**Finding the strain along [001] under uniaxial stress at which GeSiC2 (P-4m2) reaches a target band gap**

Which strain along [001] under uniaxial stress gives GeSiC2 (P-4m2) a band gap of 2.331 eV? We accept results within 0.007 eV. The calculations use GPAW 26.7.0 with HSE06@PBE. The structures used here come from an earlier relaxation with PBEsol. The choice is limited to -1, -0.5, 0, +0.5 and +1 %. A run at a setting in between is not possible.

We begin with 0 % and obtain 2.369 eV.
The result is too high, and one run cannot tell us which way to move. At +1 % we get 2.301 eV.
By a straight line through the last two runs, the target lies near +0.56 %. The nearest setting is +0.5 %. It yields 2.335 eV.
The value matches 2.331 eV within the tolerance, and no further run is needed.